# Selecting one of the crystals of space group P4/mmm by its mean nearest-neighbour distance

Among 15 crystals of space group P4/mmm, I looked for one with a mean nearest-neighbour distance of 2.7479 Å (within 0.0400 Å), calculating candidates one by one with MACE-MPA-0 in MACE.

For guidance, the table gives the known mean atomic mass of every candidate.

```
candidate,mean atomic mass (u)
Zn2Fe3Ni5,59
BaCaZr2O6,46
KTlI2,124
WMo,140
MgAl2PbO6,38
TiNbCN,42
Sn4Te3Se,117
Sr2HfNbO6,54
CuPd2Sn,99
Ni3IrSi8,49
Cr2FeSnC,58
FeNi2Pd,70
TiGa3,64
YAlBi2O6,63
YCd4SbS2O2,76
```

As a guide, earlier results for crystals of space group P4/mmm suggest that a higher mean atomic mass usually goes with a larger mean nearest-neighbour distance, and candidates are chosen on that basis.

1. The first candidate is Cr2FeSnC, with a calculated mean nearest-neighbour distance of 2.1149 Å.
2. The value is too low. Moving to a higher mean atomic mass, the next candidate was Sn4Te3Se, with 117 u, and it gave 3.1116 Å.
3. A linear estimate from the last two results points to a mean atomic mass near 95 u. The closest remaining candidate is CuPd2Sn, at 99 u, which gives 2.7487 Å.

This is the crystal in question, and the search ends after three runs.